# Steering the lattice parameter c of Ti4NiRu5 (P4/mmm) with the share of Ru replaced by Fe

The lattice parameter c of Ti4NiRu5 (P4/mmm) should come to 14.724 Å, within 0.005 Å. The question is which share of Ru replaced by Fe achieves this, and PBEsol calculations in the unnamed code settle it. Runs were possible at a fixed set of values, namely 0, 5, 10 and 20 %.

The first run, at 10 %, gives 14.710 Å. This falls short of the target. With only one run, the right direction is unknown. A second run at 20 % gives 14.625 Å. The change went the wrong way. The next run reverses course to 5 %. It returns 14.722 Å. This meets the target closely enough, and the search ends.